Selecting from crystals that contain platinum by formation energy

For 10 crystals that contain platinum, PBE+U calculations in VASP determine the formation energy one crystal at a time until one matches −1.75 eV/atom within 0.07 eV/atom. Below, we list the mean atomic mass that is already known for each candidate.

```
candidate      structure  mean atomic mass (u)
Eu2In16Pt3Rh4       Cmmm                125.52
CsNiPtF6            Imma                 55.63
Li2MnPtF7           Imma                 36.08
GdTbPt2Si4          Immm                102.34
Gd2Pt7SiP3         I-4m2                138.54
KMnPtF5             Imma                 48.01
GdPtGe3             Cmmm                114.04
CsNiPtF5            Imma                 60.21
MnPtO3               R-3                 59.60
Gd3Al2Pt4Ge2        Cmcm                131.94
```

Among crystals that contain platinum, a higher mean atomic mass mostly goes with a higher formation energy, according to earlier results. The search uses this to pick candidates.

The first candidate is Li2MnPtF7, with a formation energy of −2.43 eV/atom. Since the value is too low, we move to a higher mean atomic mass and calculate CsNiPtF5 (60.21 u), which yields −2.18 eV/atom. A straight line through the last two results puts the target at a mean atomic mass of about 101.71 u. Among the remaining candidates, GdTbPt2Si4 comes nearest (102.34 u), and it gives −0.96 eV/atom. The results so far and the search rule suggest that the wanted crystal should have a mean atomic mass between 60.21 u and 102.34 u. No untried candidate falls in this range, so the search stops here. Across three runs, the closest value is −2.18 eV/atom, for CsNiPtF5.